# Searching crystals of four elements for a given band gap

This entry searches 13 crystals of four elements for a band gap of 3.655 eV within 0.100 eV, calculating one candidate at a time by LDA in CP2K 2026.2. Before these calculations I relaxed the crystal structures with a different method, PBE. The mean atomic mass of each candidate is already known and is listed below.

| candidate | structure | mean atomic mass (u) |
|---|---|---|
| TiSnPb2O6 | Pmm2 | 68 |
| Sc4Zr2TiO12 | R-3 | 32 |
| Sc3AlInN5 | R3m | 35 |
| Al12Sb3As8P | Cm | 55 |
| YScAl2O6 | P-3m1 | 28 |
| YScAlN3 | Pmmm | 34 |
| Al2GaAs2N | Imm2 | 48 |
| Mg3Zn2CdO6 | P3m1 | 34 |
| Zn2Cd4Se3S3 | P3m1 | 76 |
| Zr2ZnInNi | Cmmm | 84 |
| CaLaInO4 | I4mm | 51 |
| YGaIn2N4 | I4/mmm | 56 |
| Ge2Sn2Te3S | Cm | 100 |

I choose candidates with the help of earlier results for crystals of four elements: in these, the mean atomic mass and the band gap mostly move in opposite directions, so a higher mean atomic mass points to a smaller band gap. YScAlN3 comes first and gives 0.416 eV. Since the result lies below the target, I choose a candidate with a lower mean atomic mass. It is YScAl2O6 (28 u), and the result is 3.723 eV. This crystal meets the target of 3.655 eV, so the search ends here.